Calculations with PBE, carried out in GPAW, are used to find the pressure that brings the band gap of PbS (rock salt) to 0.15 eV, within 0.01 eV. Runs exist for 0, 1.5, 3 and 4.5 GPa only.

The search begins at 0 GPa, with a result of 0.43 eV. Too high a value at the very first setting, which lies at one end of the range, leaves settings on one side only. Of these, 1.5 GPa is tried next and gives 0.34 eV. The last two runs, joined by a straight line, point to roughly 4.7 GPa. 4.5 GPa is the closest setting available and yields 0.16 eV. With that, the result lies within the tolerance, and the search stops after three runs.

In the table that follows, each run is given in the order it was carried out.

```
pressure (GPa)  band gap (eV)
0                        0.43
1.5                      0.34
4.5                      0.16
```